# Identifying a crystal with the target effective hole mass among crystals that contain oxygen

We search 13 crystals that contain oxygen for an effective hole mass of 0.49 mₑ, within 0.10 mₑ, with one RPBE calculation in GPAW per candidate. Structural relaxation was carried out beforehand with PBE.

Earlier calculations give the following values of band gap for the candidates.

```
candidate         band gap (eV)
TaNb2VO10 (Pm)             1.48
HfSiGe2N4O2 (P1)           2.96
TiWBi2O8 (C2)              1.99
NbNO (I4_1md)              1.16
LiNbO3 (R-3c)              2.50
Mg2SiGeO6 (R3)             4.53
Si2GeSnO8 (Pmmm)           1.60
Li2TaNbO6 (P4/m)           2.07
LuAlBi2O6 (R3)             2.97
Zn3CdO4 (Cm)               0.42
Al3InO6 (Cm)               2.64
Sc3InO6 (Cm)               3.55
Ti3CO8 (P3m1)              2.73
```

Since earlier results for crystals that contain oxygen show that a larger band gap mostly goes with a larger effective hole mass, the choice follows this trend.

First, HfSiGe2N4O2 is calculated, giving 3.83 mₑ. A smaller band gap should lower the result, so Zn3CdO4 (0.42 eV) is calculated next, giving 0.29 mₑ. Too low. The next candidate has a larger band gap: NbNO, at 1.16 eV, gives 0.50 mₑ. It is thus the crystal sought, identified after three runs.